# Finding a target density among crystals that contain arsenic

The task: among 12 crystals that contain arsenic, find a crystal with a density of 3.0 g/cm³, within 0.1 g/cm³. UPET with PET-OMat-S calculates one candidate after another. The known mean atomic mass of all candidates appears in the following table.

```
candidate      structure  mean atomic mass (u)
Ga5Sb2As2P           R3m                    77
Al8SbAs2P5           R3m                    40
Ga3AsN2           Cmc2_1                    52
In2BAsP2           I-4m2                    63
SrNi2As2          I4/mmm                    71
KZnAs             P6_3mc                    60
HgAs2             I4_122                   117
AlGaIn4Sb4As2         Cm                    99
Ga6Sb3As2P          P3m1                    80
Al4As3P            Pm-3m                    45
Nb4AsP3               C2                    67
AlGa2BAs4            R3m                    60
```

Earlier results for crystals that contain arsenic show that those with a higher mean atomic mass mostly have a higher density, and this guides the choice of the next candidate. Starting with In2BAsP2, we find a density of 4.8 g/cm³. This is too high, so the next candidate has a lower mean atomic mass: Al8SbAs2P5, with 40 u. It gives 3.0 g/cm³. So the search ends here, with the crystal it looks for.